At which pressure does the mean nearest-neighbour distance of SnS2 (P6_3mc) come to 2.5491 Å? The tolerance is 0.0020 Å. Runs are done with rev-vdW-DF2 in Quantum ESPRESSO. Calculations can be done for 0, 2, 4, 6 and 8 GPa and for no other settings.

The search starts at 6 GPa, which gives 2.5593 Å. Pressure usually brings the atoms closer together. The value so far is too high. So 8 GPa is tried next. It gives 2.5490 Å. This is within the tolerance. The search ends here.